This workflow looks for the biaxial strain in its plane that brings the minimum optical phonon frequency of SnPbO2 (single layer) to 86.59 cm⁻¹, with a tolerance of 0.50 cm⁻¹. The calculations use PBE in CP2K. No run can be made at settings other than 0, +1, +2 and +4 %.

The starting point is +1 %, and the result there is 88.49 cm⁻¹. That is higher than needed. To find out which way to go, a second run is made at +2 %, with the result 86.56 cm⁻¹. This result is within the tolerance, so the search ends here. Interpolating the results gives about +1.98 % as the setting where exactly 86.59 cm⁻¹ would be reached.